To find at which pressure the density of In3Sb2P (I4/mmm) comes to 6.444 g/cm³, within 0.020 g/cm³, we ran calculations with PBE in VASP 6.6.1. The available settings are limited to 0, 1, 2 and 3 GPa, and no runs are possible between or beyond them.

The first run, at 1 GPa, gives 6.563 g/cm³. So far the result is too high. It is known that pressure raises the density, and this points to 0 GPa as the next setting. That run gives 6.442 g/cm³. The value falls within the tolerance of the target, which completes the search in two runs. Interpolation between the runs puts the exact value of 6.444 g/cm³ at about 0.02 GPa.